Finding the biaxial strain in the (111) plane that sets the strain normal to the plane of AsTe (rock salt)

Question: at which biaxial strain in the (111) plane does the strain normal to the plane of AsTe (rock salt) reach 0.7 %, within 0.1 %? We answer this with PET-OMat-S calculations in UPET. The list of possible settings is fixed: -1, -0.5, +0.5 and +1 %. Runs at other settings are not possible.

The first run, at +0.5 %, gives -0.7 %. The last result is too low. The relevant physics is that a crystal that is stretched in a plane usually gets thinner across it. -1 % lies on the side this suggests. Its result is 1.4 %. The last two runs suggest, by a straight line, a setting of about -0.50 %. The closest we can use is -0.5 %. It gives 0.7 %. The result falls within the tolerance. The search is done, with three runs in total.